Which biaxial strain in the (100) plane gives the wanted volume per atom for NaFeO2 (C2/m)

The volume per atom of NaFeO2 (C2/m) should come to 10.770 Å³, within 0.010 Å³. I searched for the biaxial strain in the (100) plane that does this, using PBE in GPAW 26.7.0. The calculations can only be done at -1, -0.5, 0, +0.5 and +1 %, so those are the values to pick from.

First I tried 0 %. The result was 10.912 Å³. So far the value is too high. Since stretching a crystal usually gives it more volume, the next setting should be -1 %. It gives 10.768 Å³. This lies within the tolerance of the target. The search took two runs.